### Finding a target lattice parameter a among crystals with the wurtzite structure

Question: which of 9 crystals with the wurtzite structure reaches a lattice parameter a of 4.545 Å, within 0.040 Å? Candidates are taken one by one and calculated with PET-OMAD-S+D3(BJ) in UPET. For every candidate the mean atomic mass is known in advance. It is given in the table below.

| candidate | mean atomic mass (u) |
|---|---|
| CdSe | 96 |
| ZnO | 41 |
| ZnTe | 96 |
| HgSe | 140 |
| InSb | 118 |
| ZnSe | 72 |
| ZnS | 49 |
| AlN | 20 |
| LiBr | 43 |

To choose among the candidates, we use what earlier results show for crystals with the wurtzite structure: a higher mean atomic mass mostly comes with a larger lattice parameter a.

The first candidate is ZnTe, with a lattice parameter a of 4.226 Å. Too low, so a higher mean atomic mass is wanted next. InSb, with 118 u, gives 4.536 Å. This crystal is the one that was looked for, so the search stops here.